# Computational screening of crystals of space group P3m1 by volume per atom

Among 14 crystals of space group P3m1, we search for one with a volume per atom of 17.21 Å³ within 0.80 Å³. Candidates are computed one by one using SevenNet-l3i5 in SevenNet 0.13.0.

The mean atomic mass of each candidate is already known and listed below.

| candidate | mean atomic mass (u) |
|---|---|
| Hg3SeS2 | 124.14 |
| YScInN3 | 48.45 |
| Al6CoCu2Ag | 45.58 |
| TiSi2GeSn2C2 | 54.76 |
| SiGe3 | 61.49 |
| NbSi3C4 | 28.15 |
| HfSi2C3 | 45.12 |
| Mg5Hg3SeS7 | 64.17 |
| AlBN2 | 16.45 |
| ZnSnTeSe | 97.67 |
| Zn6TeS5 | 56.68 |
| SiGeSn4O8 | 50.25 |
| MgCdTe2 | 97.98 |
| SiGe3Pb2 | 110.06 |

Earlier results for crystals of space group P3m1 indicate that those with a higher mean atomic mass mostly have a larger volume per atom, which is used to guide the search.

1. The first candidate, SiGe3Pb2, gives a volume per atom of 28.58 Å³.
2. A lower mean atomic mass is needed, and Mg5Hg3SeS7 (64.17 u) is calculated next, returning 25.05 Å³.
3. Next is NbSi3C4, whose mean atomic mass of 28.15 u is lower. Its result is 11.36 Å³.
4. The linear estimate for mean atomic mass is about 43.54 u. Of the remaining candidates, HfSi2C3 (45.12 u) is nearest and returns 12.89 Å³.
5. A higher mean atomic mass is needed, and SiGe3 (61.49 u) is calculated next, returning 22.87 Å³.
6. From a straight line through the two latest points, the target lies near a mean atomic mass of 52.21 u. We calculate SiGeSn4O8, at 50.25 u, and obtain 16.85 Å³.

The result matches the target of 17.21 Å³, so this crystal is the one sought.